Which of 15 crystals of space group P6/mmm that contain sulfur has a density of 2.587 g/cm³? A deviation of up to 0.100 g/cm³ is accepted. The density is computed with PBE in VASP 6.6.1, for one crystal after another. The search uses the known mean atomic mass of each candidate, given below.

| candidate | mean atomic mass (u) |
|---|---|
| S3N2O | 23.37 |
| CdS4 | 48.13 |
| BeRhS3 | 41.62 |
| TlHg3S2 | 145.04 |
| GaSi3S2 | 36.35 |
| BeCd3S4 | 59.31 |
| Ge3Te2S | 84.19 |
| Be6S | 12.30 |
| BeAlS3 | 26.43 |
| In3S2 | 81.72 |
| BeSn2S3 | 57.10 |
| BeS5 | 28.22 |
| MgCdS4 | 44.16 |
| SiGeTe2S2 | 70.01 |
| LiWS3 | 57.39 |

Earlier results for crystals of space group P6/mmm that contain sulfur show that those with a higher mean atomic mass mostly have a higher density. This guides the choice of candidates. The first candidate is In3S2. Its density comes out as 4.900 g/cm³. The target is lower than this result. The next choice is BeRhS3, whose mean atomic mass is lower, at 41.62 u. It gives 3.550 g/cm³. A straight line through the last two results puts the target at a mean atomic mass of about 13.02 u. Among the remaining candidates, Be6S comes nearest, at 12.30 u. It gives 1.653 g/cm³. From the two latest results, a linear estimate puts the target at a mean atomic mass of 26.74 u. The next candidate is BeAlS3, whose mean atomic mass is 26.43 u. The calculation gives 2.106 g/cm³. This result is too low. The next candidate therefore has a higher mean atomic mass. It is GaSi3S2, with a mean atomic mass of 36.35 u. Its result is 2.549 g/cm³. This crystal is the one that was looked for. The search ends here.